**Finding a crystal with a given minimum direct gap among crystals that contain magnesium**

The goal is a minimum direct gap of 1.839 eV, within 0.080 eV. The candidates are 11 crystals that contain magnesium. We compute them one by one using PBE in Quantum ESPRESSO 7.5. From earlier calculations, we already know the formation energy of each candidate. Here they are.

| candidate | structure | formation energy (eV/atom) |
|---|---|---|
| MgZn2O3 | C2 | -1.814 |
| Mg5TeSeS3 | Imm2 | -1.254 |
| Mg2Cd2Te3Se | Amm2 | -0.715 |
| MgZn4Se4S | R3m | -0.818 |
| Mg4CdS5 | R3m | -1.269 |
| MgTiB2O6 | R-3 | -2.666 |
| Mg2Zn3Te4Se | R3m | -0.642 |
| CaMgPI | R3m | -1.166 |
| MgSc4ZnN4F4 | F-43m | -2.095 |
| MgZrAl2O6 | R32 | -2.932 |
| MgZnRh4O8 | F-43m | -1.080 |

Here is a rule of thumb for crystals that contain magnesium. When the formation energy is higher, the minimum direct gap is mostly smaller. Earlier results support this, and we use it to choose.

First up is Mg2Cd2Te3Se, which gives 1.115 eV. We fell short. So we pick Mg4CdS5, which has a lower formation energy of -1.269 eV/atom. The result is 2.235 eV. Fit a line through the two latest results. It suggests a formation energy of roughly -1.073 eV/atom. Among the rest, MgZnRh4O8 is closest with -1.080 eV/atom. That gives 0.816 eV. The last two results define a straight line. That line reaches the target near a formation energy of -1.216 eV/atom. So we take Mg5TeSeS3, at -1.254 eV/atom, and get 1.890 eV. This is close enough to 1.839 eV. So this crystal is the one we wanted.